Calculations with r2SCAN in VASP 6.6.1 were used to find the biaxial strain in the (0001) plane giving Na3BrCl2 (P-6m2) a strain normal to the plane of -0.6 %, within 0.1 %. The set of settings was fixed in advance at -3, -1.5, +1.5 and +3 %, so runs could be made at these values only.

At -1.5 %, the first run gave 1.1 %.

Because a crystal that is stretched in a plane usually gets thinner across it and the value so far was too high, the setting +3 % was tried next. It gave -0.9 %.

Since the target fell between the runs at -1.5 % and +3 %, +1.5 % was tried next and gave -0.4 %.

Neither +1.5 % nor +3 %, adjacent among the available settings, gave a result within the tolerance, although -0.6 % lay between their results. Interpolating linearly between the two suggested about +2.1 %. The better result came from +1.5 %, with -0.4 %.